### Search over biaxial strain in the (10-10) plane for a chosen volume per atom of TiCoGe (P-62m)

At which biaxial strain in the (10-10) plane does the volume per atom of TiCoGe (P-62m) reach 13.65 Å³, within 0.01 Å³? I answer this with MACE-MPA-0 calculations in MACE. In this workflow I am limited to the settings -1, -0.5, 0, +0.5 and +1 %.

Starting at +1 %, I get 13.89 Å³. At this point the result was too high. It is known that stretching a crystal usually gives it more volume, so the next run used +0.5 % and gave 13.83 Å³.

A linear estimate from the last two runs puts the target near -1.00 %, so I run at -1 %, the closest setting available. It gives 13.65 Å³. The value is within the tolerance, which completes the search in three runs.

The table below lists every run described above, in the order I made them.

| strain (%) | volume per atom (Å³) |
|---|---|
| 1 | 13.89 |
| 0.5 | 13.83 |
| -1 | 13.65 |